**Search of crystals that contain aluminium by band gap**

Which of 10 crystals that contain aluminium has a band gap of 6.299 eV, within 0.100 eV? The band gap is calculated for one candidate at a time, with AM05 in Quantum ESPRESSO. Before these calculations, the structures were relaxed with PBEsol. The mean atomic mass of each candidate is already known:

```
candidate         mean atomic mass (u)
SrAl4 (I4/mmm)                   39.11
YAl2InO6 (R32)                   35.37
Zr2AlRu3 (P-3m1)                 85.44
Al2GaN3 (Immm)                   27.62
Sc2Al3GaN6 (Cm)                  27.05
BaSrAl8 (P4/mmm)                 44.08
AlGa5As6 (Cm)                    68.76
AlRhIr (Pmmm)                   107.37
Y5AlN6 (P-6m2)                   46.30
LiAlO2 (R-3m)                    16.48
```

Earlier results for crystals that contain aluminium show that a higher mean atomic mass mostly goes with a smaller band gap. We use this to choose.

1. First candidate: BaSrAl8. Result: 0.000 eV.
2. The result is below the target. We pick a crystal with a lower mean atomic mass. This is Sc2Al3GaN6, at 27.05 u. It gives 2.943 eV.
3. That is too low. So a crystal with a lower mean atomic mass is next: LiAlO2, with 16.48 u. It gives 6.366 eV.

This is the crystal we were looking for.